Here the strain along [110] under uniaxial stress is varied until the uniaxial stress of Na2LiAlH6 (Fm-3m) lies within 0.100 GPa of -1.466 GPa. Every run uses PET-OMAD-S and the program UPET 0.3.1. Only the settings -2, -1, +1 and +2 % can be computed. Intermediate values are not available.

The opening run is made at +1 %, and it returns 0.699 GPa.

Our value is too high at this stage. Since more stretching needs more tensile stress, the next setting to try is -2 %, and it gives -1.503 GPa.

This meets the target of -1.466 GPa within the tolerance, and the search ends after two runs.